## Selecting from films that contain cadmium by ionisation energy

The question is which of 8 films that contain cadmium has an ionisation energy of 5.55 eV, within 0.02 eV. The ionisation energy is calculated for one candidate at a time with PBE in VASP 6.6.1. Earlier calculations give the mean nearest-neighbour distance of each candidate, as listed below.

| candidate | crystal structure | film | mean nearest-neighbour distance (Å) |
|---|---|---|---|
| ZnCdTeSe(11-20) | P3m1 | 4.3 Å | 2.517 |
| CdS(110) | zinc blende | 16.8 Å | 2.534 |
| Cd2TeS(11-20) | R3m | 6.7 Å | 2.596 |
| Zn2CdS3(100) | Cmc2_1 | 5.9 Å | 2.328 |
| Zn4CdSe5(100) | I-4m2 | 6.2 Å | 2.465 |
| ZnCdSeS(11-20) | P3m1 | 4.1 Å | 2.362 |
| Zn4CdTe2S3(11-20) | R3m | 4.1 Å | 2.359 |
| Cd2AsBr(11-20) | P3m1 | 6.7 Å | 2.628 |

Guiding the choice is a trend seen in earlier results for films that contain cadmium, where a larger mean nearest-neighbour distance mostly goes with a lower ionisation energy.

The first candidate is ZnCdSeS(11-20), with an ionisation energy of 6.12 eV.

Too high. Next comes CdS(110), whose mean nearest-neighbour distance is larger, at 2.534 Å, and its result is 6.00 eV.

The value lies above the target, so the search turns to a larger mean nearest-neighbour distance and takes Cd2AsBr(11-20), at 2.628 Å. This gives 5.28 eV.

Linear estimation from the last two results suggests a mean nearest-neighbour distance of about 2.593 Å. With 2.596 Å, Cd2TeS(11-20) is the nearest candidate left. It yields 5.54 eV.

With this result, the crystal sought has been found.